### Finding the strain along [001] under uniaxial stress that gives Si2GeN4 (P2_1/m) a wanted minimum direct gap

At which strain along [001] under uniaxial stress does the minimum direct gap of Si2GeN4 (P2_1/m) reach 5.820 eV, within 0.010 eV? We answer this with PBE0@PBE calculations in GPAW. The structures themselves were relaxed with PBE, not with the method used for the values. Keep in mind that runs can be done at 0, +0.8, +1.6 and +2.4 % and nowhere in between.

A first run at 0 % gives 5.899 eV. The first result, taken at an end of the range, was too high. That leaves settings on one side only, so we go on with +1.6 %, which yields 5.723 eV. A straight line through the last two runs reaches the target at about +0.72 %. The nearest available setting is +0.8 %, which gives 5.815 eV. This is within the tolerance, so the search stops here.